A target mean nearest-neighbour distance of 1.908 Å for MoSi3C4 (Cm), within 0.001 Å, is approached by varying the strain along [001] under uniaxial stress, with each run computed using PBE in the unnamed plane-wave code. Calculations were restricted to -3, -2, -1 and 0 %.

An initial run at 0 % yields 1.910 Å. The value obtained so far was too high. Since stretching a crystal usually moves its atoms apart, the search was moved to -2 %, where 1.906 Å was obtained.

From a straight line through the two most recent results, the target is expected at about -1.0 %. At -1 %, the nearest available setting, 1.908 Å is obtained. The target of 1.908 Å is thus met within the tolerance, and no further runs were required.